For BAsO4 (I-4), the goal is an in-plane stress of -1.920 GPa within 0.200 GPa, and the biaxial strain in the (001) plane that gives it is sought through optB86b-vdW calculations in VASP. Only the settings -3, -1.5, +1.5 and +3 % were available for the runs.

The search begins at +1.5 %, with a result of 0.924 GPa. It is known that more stretching needs more tensile stress. With the current value too high, this points to -1.5 %, and the result there is -0.898 GPa. A straight line through the last two runs reaches the target at about -3.2 %. The nearest available setting is -3 %, which gives -1.811 GPa. Here the target of -1.920 GPa is met within the tolerance, after three runs in total.